Target pressure for Al (bcc): a search over volume per atom

The aim is to find the volume per atom at which Al (bcc) has a pressure of 1.4 GPa, to within 0.5 GPa. I use revPBE in the unnamed code. I can run calculations only at the following settings: 15.826, 16.116, 16.513, 16.543, 17.202 and 17.89 Å³.

Run one, at 17.89 Å³: -2.5 GPa. The value so far is too low. Since a smaller volume means a higher pressure, I moved to 17.202 Å³, which gives 0.0 GPa. The linear estimate from the last two runs is about 16.817 Å³. I run the closest setting, 16.543 Å³, and get 2.6 GPa. I found no setting that works. The target of 1.4 GPa lies between the results for 16.543 Å³ and 17.202 Å³, which are neighbours in the list, yet both miss the tolerance. Closest: 16.543 Å³, with 2.6 GPa. Linear interpolation puts the target near 16.847 Å³.

I summarise all of these runs in the following table, in the order made.

```
volume per atom (Å³)  pressure (GPa)
17.89                           -2.5
17.202                           0.0
16.543                           2.6
```